This part of the data set looks for a crystal among 13 crystals of space group P3m1 that contain nitrogen whose density of states near the Fermi level is 0.68 states/eV per atom, to within 0.02 states/eV per atom. Candidates are calculated one after the other with PBEsol in SIESTA. Earlier calculations supply the volume per atom of the candidates, and the table below gathers these values.

| candidate | volume per atom (Å³) |
|---|---|
| NbCrCN | 9.5 |
| TiNb2MoN4 | 10.2 |
| HfMoCN | 11.0 |
| Ga2PN | 15.8 |
| ZrTiMoN3 | 10.3 |
| AlInSbN | 21.7 |
| NbVN2 | 11.7 |
| In3AsN2 | 19.6 |
| TaNbN2 | 12.9 |
| Ga3AsN2 | 14.9 |
| ZrHfTiN3 | 10.9 |
| TiNbN2 | 12.4 |
| Al3AsN2 | 13.7 |

In earlier results for crystals of space group P3m1 that contain nitrogen, a lower density of states near the Fermi level mostly appears together with a larger volume per atom, and the search used this relation to decide which candidates to calculate.

Calculating AlInSbN first yields a density of states near the Fermi level of 0.23 states/eV per atom. To bring the value up, the search turns to TiNbN2, which has a smaller volume per atom of 12.4 Å³. Its result is 0.68 states/eV per atom. That result matches the target of 0.68 states/eV per atom, so this crystal is the one that was sought.